Which of 14 crystals of space group Ama2 has an effective hole mass of 0.24 mₑ, within 0.06 mₑ? The effective hole mass is calculated with PBEsol in VASP, one candidate at a time. From earlier calculations we know the band gap of each candidate. These values are collected below.

\begin{tabular}{lr}
\hline
candidate & band gap (eV) \\
\hline
Mg2AlAgS4 & 1.362 \\
Lu2ScTaO7 & 3.302 \\
Al2Ga2SbAs2P & 0.657 \\
Ga2HgS4 & 0.635 \\
Al2CdTe2Se2 & 0.581 \\
TaTlCu2S4 & 1.630 \\
Al2SnO4 & 3.508 \\
La2YNbO7 & 2.964 \\
Sn2PClO4 & 2.479 \\
MgZnSnSe4 & 1.132 \\
Sr2SnS4 & 2.467 \\
ZnIn2Se4 & 0.704 \\
Zn2GaAgS4 & 0.360 \\
Mg2SiSnN4 & 0.814 \\
\hline
\end{tabular}

Earlier results for crystals of space group Ama2 show that those with a larger band gap mostly have a larger effective hole mass. This guides the choice.

The search starts with Mg2AlAgS4, which gives 0.66 mₑ.

This is too high, so the next candidate should have a smaller band gap: Al2CdTe2Se2, with 0.581 eV. It gives 0.28 mₑ.

The search is therefore complete after two runs, and this crystal is the answer.